### Which of the crystals that contain strontium has the desired formation energy?

Which of 17 crystals that contain strontium has a formation energy of −0.612 eV/atom, within 0.100 eV/atom? To find out, the formation energy is calculated for one candidate at a time with SevenNet-l3i5 in SevenNet 0.13.0. From earlier calculations, we know the volume per atom of each candidate. The values are collected in the table below.

| candidate | structure | volume per atom (Å³) |
|---|---|---|
| SrCl2 | fluorite | 29.135 |
| SrCaScReO6 | F-43m | 13.068 |
| SrMgC2O6 | Pmc2_1 | 11.710 |
| SrTiAl2O6 | I-42m | 10.169 |
| Ba2SrO3 | P-3m1 | 20.545 |
| SrTi2SnO6 | Fm-3m | 12.282 |
| SrTeO3 | P2_1/m | 17.076 |
| SrAlGe | P-6m2 | 25.750 |
| SrGeH2O4 | I-42d | 11.711 |
| SrZrCu4Si4 | P4mm | 15.914 |
| Sr2HfSnO6 | Fm-3m | 14.040 |
| SrCaSn2Se6 | Fm-3m | 29.414 |
| Ba2Sr3CdO6 | Pmm2 | 18.435 |
| Na2SrCdSb2 | Pmc2_1 | 30.066 |
| Ba3SrSn4O12 | Im-3m | 14.487 |
| SrZrAl2O6 | R32 | 10.460 |
| BaSrZr2O6 | P4/mmm | 15.093 |

Earlier results for crystals that contain strontium show that those with a larger volume per atom mostly have a higher formation energy as well. This trend guides the choice of which candidate to try next.

1. The first candidate is BaSrZr2O6, and its formation energy comes out as −3.212 eV/atom.
2. Because the last value is too low, the next candidate should have a larger volume per atom. Na2SrCdSb2, at 30.066 Å³, is chosen and yields −0.626 eV/atom.

This crystal is therefore the one the search was looking for.